Target: an in-plane stress of 0.994 GPa for CrAgTeSe (R3m), within 0.200 GPa. The setting to vary is the biaxial strain in the (0001) plane. All runs use PBEsol in VASP 6.6.1. Only -3, -1.5, +1.5 and +3 % can be used. Other settings are not available for runs.

The opening run uses -1.5 %. It yields -0.886 GPa.

The value so far is too low. It is known that more stretching needs more tensile stress. The next setting is therefore +1.5 %. It gives 1.064 GPa. This lies within the tolerance. The search took two runs.